The biaxial strain in the (001) plane at which the minimum direct gap of CsAgO (I4/mmm) comes to 1.35 eV, within 0.01 eV, is sought. Calculations were performed with PBE in CP2K 2026.2. No settings other than -2, -1, 0, +1 and +2 % were considered in the calculations.

The value obtained in the first run, at +1 %, is 1.39 eV.

The value is too high. Since one run does not show which way to go, a second run is made at -1 %. It gives 1.50 eV.

A straight line through the last two runs reaches the target at about +1.7 %. The nearest available setting is +2 %, which gives 1.35 eV.

The target is met: +2 % gives 1.35 eV, after three runs in total.

For reference, all runs are collected below in the order in which they were performed.

```
strain (%)	minimum direct gap (eV)
1	1.39
-1	1.50
2	1.35
```